The task is to find the pressure at which the volume per atom of TiGeO4 (F-43m) reaches 22.651 Å³, within 0.060 Å³. WC calculations in ABINIT provide the answer. The setup permits calculations at 0, 1.5, 3, 4.5 and 6 GPa and at no other settings.

Starting at 6 GPa, the result is 21.466 Å³. The current result is too low, and pressure lowers the volume per atom. The search therefore tries 4.5 GPa next and obtains 21.726 Å³. From the last two runs, a linear estimate gives about −0.8 GPa. The closest setting is 0 GPa, and it gives 22.615 Å³. That result meets the tolerance, and the search ends after three runs.